Using LDA in Elk, we searched for the strain along [010] under uniaxial stress giving a band gap of 1.06 eV for AlGaAsP (Pmm2), to within 0.01 eV. The geometries used here came from an earlier relaxation with PBEsol. Only the settings -2.4, -1.6, -0.8 and 0 % were accessible to the calculations.

Starting at −2.4 %, we obtained 0.92 eV. Because the first run, at an extreme setting, already gave a value that was too low, the search could only move in one direction. −1.6 % came next and gave 0.99 eV. Following a straight line through the previous two runs to about −0.80 %, we ran at the nearest setting, −0.8 %, and obtained 1.06 eV. That result lay close enough to the target of 1.06 eV, so no further runs were made.